**The band gap of In2O3 (Ia-3) as a function of strain along [001] under uniaxial stress, with a search for a target value**

Here I determine, with PBEsol calculations in Quantum ESPRESSO 7.5, the strain along [001] under uniaxial stress at which In2O3 (Ia-3) has a band gap of 0.93 eV within 0.01 eV. I could only run the calculations at 0, +1.5, +3 and +4.5 %.

Starting at 0 %, I get 1.03 eV. At the extreme setting used first, the computed value is too high. The remaining settings lie on a single side, and +1.5 % is taken next. It gives 0.98 eV. A linear estimate gives about +3.0 %. The nearest setting to that is +3 %, where the result is 0.92 eV. It meets the target of 0.93 eV within the tolerance, so I made no further runs.